The task is to determine the biaxial strain in the (100) plane that brings the maximum zone-centre phonon frequency without LO shift of ZrPdS4 (P2/m) to 342.7 cm⁻¹, allowing a deviation of 0.8 cm⁻¹. Each run is an r2SCAN+rVV10 calculation in the unnamed code. Consider only -1.2, 0, +1.2 and +2.4 %, since runs at any other setting are not possible here.

We begin at 0 % and obtain 338.0 cm⁻¹. Since the value is too low and one run does not fix the direction, a second point is taken at +1.2 %. It gives 332.9 cm⁻¹. The line through the two most recent results meets the target at roughly -1.1 %. Rounded to an available setting, this is -1.2 %, giving 343.0 cm⁻¹. The result is within the tolerance of the target value, so no further run is needed. The search took three runs.